Which of 11 crystals of the Cu3Au type that contain palladium has an elastic constant C12 of 140 GPa, within 3 GPa? We calculate the elastic constant C12 with PBE in CP2K 2026.2, one candidate at a time.

We already know the mean nearest-neighbour distance of each candidate from previous calculations. The values are as follows.

| candidate | mean nearest-neighbour distance (Å) |
|---|---|
| Cu3Pd | 2.639 |
| TiPd3 | 2.780 |
| Pd3Ir | 2.774 |
| Pd3Ge | 2.791 |
| HgPd3 | 2.870 |
| LaPd3 | 3.008 |
| Pd3Ru | 2.768 |
| Au3Pd | 2.899 |
| Cd3Pd | 3.017 |
| ScPd3 | 2.839 |
| LuPd3 | 2.895 |

Earlier results on crystals of the Cu3Au type that contain palladium point to a trend: where the mean nearest-neighbour distance is larger, the elastic constant C12 is mostly lower. This trend guides the choice.

First we calculate ScPd3, which gives an elastic constant C12 of 121 GPa.

We need a higher value, so we choose Pd3Ru, with a smaller mean nearest-neighbour distance of 2.768 Å. Its result is 164 GPa.

A linear estimate from the last two results points to a mean nearest-neighbour distance of about 2.808 Å. We take Pd3Ge, at 2.791 Å the closest remaining candidate, and obtain 132 GPa.

We fit a straight line to the last two results and read off a mean nearest-neighbour distance of about 2.785 Å. Next is TiPd3, whose mean nearest-neighbour distance of 2.780 Å is closest. It gives 139 GPa.

This is the crystal we are looking for, so the search stops here.